Calculations with PBEsol in the unnamed plane-wave code were used to find at which biaxial strain in the (110) plane the volume per atom of NbRh3 (Cu3Au type) came to 14.19 Å³, within 0.06 Å³. The calculations could be set up only at the following settings: -3, -1.5, 0, +1.5 and +3 %.

The first run, at +1.5 %, gave 14.52 Å³. The last value was too high. The next setting, -1.5 %, was taken from the side indicated by the fact that stretching a crystal usually gives it more volume, and the run gave 13.93 Å³. A linear estimate from the last two runs put the target at about -0.2 %, so the next run was at 0 %, the closest setting available. It gave 14.22 Å³. Since this lay within the tolerance, the search was complete.